## Locating the biaxial strain in the (010) plane at which Ba3HfTi2O9 (Amm2) attains a given volume per atom

A series of r2SCAN calculations in VASP 6.6.1 was undertaken to establish the biaxial strain in the (010) plane at which the volume per atom of Ba3HfTi2O9 (Amm2) lies within 0.02 Å³ of 13.59 Å³. Runs are possible at -2.25, -1.5, -0.75 and 0 % and at no other settings.

The initial run was made at −2.25 % and produced 13.14 Å³. The value obtained so far is too low. Since stretching a crystal usually gives it more volume, the next run was made at −1.5 %, which gives 13.28 Å³. On a straight-line estimate through the last two results, the target lies at about +0.16 %. The next run was therefore made at 0 %, the nearest possible setting, and gave 13.58 Å³. The result is within the tolerance, so no further runs are required.